At what pressure does HfWO5 (I4mm) have a lattice parameter c of 9.405 Å, within 0.030 Å? PBEsol runs in CP2K are used to find out. At 0, 3, 6 and 9 GPa a run is possible, and at no other setting.

The first run, at 0 GPa, gives 9.570 Å. Because pressure usually shortens the lattice parameters, a value that is too high calls for a move toward 3 GPa. There the result is 9.403 Å. Here the search ends, since the result is within the tolerance. Interpolation between the runs puts exactly 9.405 Å at roughly 2.96 GPa.